## Setting the formation energy of ZnSiN2 (Pna2_1) by adjustment of share of Zn replaced by Mg

This memo describes a search for the share of Zn replaced by Mg at which ZnSiN2 (Pna2_1) has a formation energy of -1.01 eV/atom, with a tolerance of 0.02 eV/atom. The calculations use BLYP in SIESTA. Only the following settings can be evaluated: 0, 25, 50, 75 and 100 %.

At 100 %, the initial run gives -1.34 eV/atom. The first run used the setting at one end of the available range, and its result was too low. Only settings on one side therefore remain, and the next run uses 75 %. It gives -1.23 eV/atom. Using a linear estimate from the last two runs, the target lies at about 25 %. The nearest available setting, 25 %, gives -1.02 eV/atom. This satisfies the tolerance, and the search is concluded.